# Finding a target band gap among crystals of space group I-4 that contain oxygen

The goal is a crystal with a band gap of 2.265 eV. A deviation of up to 0.100 eV is accepted. There are 11 crystals of space group I-4 that contain oxygen to choose from. We calculate them one by one with PBE in the unnamed code.

Earlier calculations provide the mean nearest-neighbour distance for each candidate, as listed in the table.

```
candidate   mean nearest-neighbour distance (Å)
BaSrRuSnO6                                 2.15
SrCaScVO6                                  2.04
WMoPb2O8                                   1.94
GaPO4                                      1.60
Hf2SiGeO8                                  1.80
ZrTiSi2O8                                  1.73
ZrHfGe2O8                                  1.85
BaCaHfSnO6                                 2.20
Cd4SiGeO8                                  1.86
Zn4SiGeO8                                  1.79
AlPO4                                      1.58
```

In earlier results for crystals of space group I-4 that contain oxygen, the mean nearest-neighbour distance and the band gap mostly move in opposite directions. A larger mean nearest-neighbour distance thus points to a smaller band gap. This guides the choice.

BaSrRuSnO6 is calculated first. It gives 0.000 eV. Too low. The next candidate should have a smaller mean nearest-neighbour distance. Cd4SiGeO8, at 1.86 Å, gives 1.408 eV. A linear estimate from the last two results points to a mean nearest-neighbour distance near 1.68 Å. The closest remaining candidate is ZrTiSi2O8 (1.73 Å). Its result is 2.454 eV. The last two results define a straight line. It meets the target at a mean nearest-neighbour distance of about 1.75 Å. Zn4SiGeO8, at 1.79 Å, is nearest among those left. It yields 2.235 eV. The crystal matches the target within the tolerance. The search ends.